## Finding the biaxial strain in the (11-20) plane that gives MoS2 (P6_3/mmc) a chosen mean nearest-neighbour distance

Our task is to find the biaxial strain in the (11-20) plane that brings the mean nearest-neighbour distance of MoS2 (P6_3/mmc) to 2.3767 Å, within 0.0005 Å. Each trial is a calculation with LDA, run in CP2K. The available settings are limited to -1, 0, +1 and +2 %. Other settings cannot be computed.

The search begins at 0 %, and this run gives 2.3855 Å.

Here the result is too high. Since stretching a crystal usually moves its atoms apart, we can tell where to look rather than guess. The next run uses -1 %, and it yields 2.3766 Å.

This meets the target of 2.3767 Å within the tolerance. The search took two runs.